### Tuning the density of PbSb2O6 (R-3m) by pressure

Target: a density of 7.477 g/cm³ within 0.010 g/cm³ for PbSb2O6 (R-3m). Variable: pressure. Calculations: PET-OMat-S, UPET 0.3.1. Restriction: the setting is limited to 0, 1.5, 3 and 4.5 GPa.

First result, at 4.5 GPa, is 7.747 g/cm³. The value so far is too high. Since pressure raises the density, the next setting is 1.5 GPa, on the side this indicates. It gives 7.571 g/cm³. Estimate (straight line, last two runs): -0.1 GPa. Available setting closest to it: 0 GPa, with 7.477 g/cm³. The result lies within the tolerance around the target 7.477 g/cm³. The search stops after three runs.